Here are 11 crystals of space group R3m that contain sulfur. We want one whose effective hole mass comes to 0.43 mₑ, within 0.02 mₑ. Candidates are calculated one after another with PBEsol in Quantum ESPRESSO.

The following table shows the band gap of each candidate. These values come from earlier calculations.

| candidate | band gap (eV) |
|---|---|
| BeCdSeS | 1.831 |
| Cd5Se4S | 0.467 |
| CaMgSO | 2.122 |
| Mg2Zn2CdS5 | 1.692 |
| Zn3BeS4 | 2.530 |
| Be4CdSe2S3 | 2.039 |
| ZnSiCS | 0.819 |
| YInS2 | 0.596 |
| Cd2SeS | 0.568 |
| Mg4HgS5 | 1.248 |
| Zn3CdSeS3 | 1.418 |

Past calculations on crystals of space group R3m that contain sulfur point to a trend. A larger band gap mostly comes with a larger effective hole mass. This guides the choice of candidates. Starting with CaMgSO, we get 0.58 mₑ. The result is too high. The next pick is Mg4HgS5, with a smaller band gap of 1.248 eV. It returns 0.44 mₑ. This crystal is the one the search was looking for.